### HgSe (zinc blende): adjusting the pressure to match a given density

Let us find the pressure at which HgSe (zinc blende) reaches a density of 8.04 g/cm³, to within 0.05 g/cm³. We try settings one at a time, calculating each with the unnamed code at the PBEsol level. Keep in mind that results can be obtained for -2, -1, 0, 0.9, 2.1, 4.5, 9, 15, 22.5 and 30 GPa only, so those are the settings we can check.

The first run, at 22.5 GPa, gives 10.23 g/cm³. The value so far is too high. Since pressure raises the density, the next setting should be 4.5 GPa. It gives 8.66 g/cm³. A straight line through the last two runs reaches the target at about -2.61 GPa. The nearest available setting is -2 GPa, and it gives 7.71 g/cm³. From the last two results, a straight line suggests about 0.26 GPa. So we try 0 GPa, the nearest available setting. The result is 8.05 g/cm³. That is close enough to the target of 8.04 g/cm³, and we can stop.